**Searching among crystals that contain ytterbium for a given maximum zone-centre phonon frequency without LO shift**

In this exercise, the maximum zone-centre phonon frequency without LO shift of 11 crystals that contain ytterbium is calculated candidate by candidate with PET-OMat-S in UPET 0.3.1, until one is found at 799 cm⁻¹ within 30 cm⁻¹.

Earlier work has established the volume per atom of all candidates. The values are as follows.

| candidate | structure | volume per atom (Å³) |
|---|---|---|
| YbScSb4 | Amm2 | 25.65 |
| YbHfWO6 | P4mm | 14.03 |
| YbC6 | P6_3/mmc | 9.96 |
| YbPt5 | P6/mmm | 18.23 |
| YbSi | Cmcm | 20.59 |
| YbMnO2 | R-3m | 12.40 |
| YbWSnO6 | P4mm | 14.01 |
| YbBiSb | Amm2 | 28.10 |
| YbNi2SiGe | I4mm | 15.18 |
| YbTiWO6 | P4mm | 13.10 |
| YbAl2Sb2 | P-3m1 | 25.38 |

For crystals that contain ytterbium, earlier results indicate that the maximum zone-centre phonon frequency without LO shift is mostly lower where the volume per atom is larger. The choice of candidate is guided accordingly.

Starting with YbScSb4, we obtain 163 cm⁻¹.

The value lies below the target, which points to a crystal with a smaller volume per atom. For YbNi2SiGe, with 15.18 Å³, the result is 370 cm⁻¹.

This is too low, so a crystal with a smaller volume per atom is taken next: YbC6, with a volume per atom of 9.96 Å³. It gives 1486 cm⁻¹.

A straight line through the last two results puts the target at a volume per atom of about 13.17 Å³. Of the remaining candidates, YbTiWO6 comes nearest (13.10 Å³), and it gives 808 cm⁻¹.

This meets the requirement, and the search is complete after four runs.